This search covers 12 crystals of space group R-3m, and the aim is an effective electron mass of 0.27 mₑ within 0.02 mₑ. Candidates are calculated one by one with PBE in CP2K 2026.2.

Listed below is the minimum direct gap of every candidate, as obtained in earlier calculations.

```
candidate   minimum direct gap (eV)
LiAsSe2                        1.16
CaPb3Se2S2                     0.73
BaPb3Se2S2                     0.88
BaMgS2                         2.56
BaSrF4                         6.49
SrPb3Se2S2                     0.81
SnCN2                          1.73
KAsS2                          1.73
Sc2InBN4                       1.78
NaYF4                          6.75
K4ZnP2                         1.00
Y4GaN5                         1.15
```

Among crystals of space group R-3m, a larger minimum direct gap has mostly gone with a larger effective electron mass in earlier results. The choice of candidates follows this trend. The search opens with BaPb3Se2S2, which gives 0.20 mₑ. With the result too low, Sc2InBN4 is chosen for its larger minimum direct gap of 1.78 eV. It yields 0.60 mₑ. From a linear estimate through the last two results, the target lies near a minimum direct gap of 1.04 eV. The closest remaining candidate is K4ZnP2, at 1.00 eV, which gives 0.27 mₑ. Its value matches the target of 0.27 mₑ within the tolerance, so the search ends here.